We want to find the share of Se replaced by Te at which Zn2CdSe3 (P3m1) has a density of 5.196 g/cm³, to within 0.010 g/cm³, using PBE in VASP 6.6.1. The settings open to us are 0, 33.3, 66.7 and 100 %, and no runs are possible in between.

The search begins at 33.3 %, where the value is 5.295 g/cm³. Since the value is too high and one point alone gives no direction, we try 0 % next, which yields 5.193 g/cm³. The result is within the tolerance, which completes the search after two runs. By interpolation between the runs, exactly 5.196 g/cm³ corresponds to about 1.0 %.